The question was at which biaxial strain in the (010) plane the band gap of Li2HfMoO6 (C2) reaches 2.902 eV, within 0.005 eV. We answered it with r2SCAN calculations in GPAW. The structures used here had been relaxed beforehand with PBE. Only the settings -2.4, -1.6, -0.8 and 0 % were available for the runs.

A first run was made at -2.4 % and gave 2.815 eV. After the first run at the end of the range gave too low a value, the only settings left were on one side of it. We ran -0.8 % next. The result was 2.900 eV. The run at -0.8 % gave 2.900 eV, which met the target of 2.902 eV. The search took two runs.